Locating the pressure at which Zr2HfGeO8 (P-4m2) attains a prescribed band gap

This section follows a search for the pressure that gives Zr2HfGeO8 (P-4m2) a band gap of 1.26 eV, within 0.01 eV, the band gap being calculated with vdW-DF-cx in SIESTA 5.4.2. All structures had first been relaxed with PBEsol, and the present calculations were carried out on these relaxed structures. It should be kept in mind that the available settings are restricted to 0, 4, 8, 12 and 16 GPa, and no calculation can be performed between or beyond them.

We begin at 0 GPa, where the calculation gives 1.05 eV. The search began at an end of the available settings, where the result proved too low. With every remaining option on the opposite side, the natural next step was 4 GPa, and it produced 1.12 eV. A straight line through the last two runs reaches the target at about 12.0 GPa. The nearest available setting is 12 GPa, which gives 1.26 eV. This lies within the tolerance, and the search ends here.